We looked for the biaxial strain in the (010) plane at which Al3GaInP5 (Imm2) has a volume per atom of 20.603 Å³, to within 0.070 Å³, using PBEsol in VASP. Calculations could be set up at -2.4, -1.2, 0, +1.2 and +2.4 % and at no other settings.

Starting at +1.2 %, we obtained 21.655 Å³. Because stretching a crystal usually gives it more volume and the last result was too high, the next setting followed directly: 0 %. Its run gave 21.303 Å³. Drawing a straight line through the last two results put the target near -2.4 %. The closest setting we could use was -2.4 %. It gave 20.644 Å³. The value was within the tolerance, so we stopped after three runs.